Using PBE in GPAW, we look for the share of S replaced by Se that brings the mean nearest-neighbour distance of ZnS (zinc blende) to 2.4009 Å, with a tolerance of 0.0060 Å. The available settings are limited to 0, 25, 50, 75 and 100 %.

Our first try is at 75 %, which gives 2.4168 Å. Since the value is too high and one run shows no direction, we add a run at 25 %. It comes out at 2.3771 Å. The last two runs, joined by a straight line, put the target at roughly 55 %. At 50 %, the closest setting to that, the result is 2.3975 Å. The result is close enough to the target, so we are done after three runs.